## Screening crystals of space group P3m1 that contain nitrogen for a chosen band gap

Out of 10 crystals of space group P3m1 that contain nitrogen, which one has a band gap of 2.321 eV within 0.060 eV? Candidates are calculated one at a time with r2SCAN in GPAW to answer this. Before these calculations, all structures had been relaxed with PBEsol.

The mean atomic mass, known beforehand for all candidates, is given in the table below.

```
candidate    mean atomic mass (u)
Y2GaBN4                     39.30
AlGaAsN                     46.41
YScAlN3                     33.81
ZnGeN2                      41.51
ScBN2                       20.95
YScInN3                     48.45
Al4Ga2As5N                  53.00
Ga3PN2                      44.69
YScGaN3                     40.93
Ga3Sb3As2N4                 65.03
```

Earlier results for crystals of space group P3m1 that contain nitrogen show that those with a higher mean atomic mass mostly have a smaller band gap, which helps guide the choice of the next candidate.

For the first candidate, YScInN3, the calculated band gap is 1.589 eV.

As the result lies below the target, the search continues with Y2GaBN4, where the mean atomic mass is lower at 39.30 u, and obtains 0.852 eV.

For Y2GaBN4 the value went the wrong way despite the rule of thumb, which shows that the mean atomic mass alone does not decide the outcome. Even so, the search goes on. Being too low, this calls for a candidate with a mean atomic mass that is lower. ScBN2, at 20.95 u, gives 2.332 eV.

This is the one we were after, which ends the search after three runs.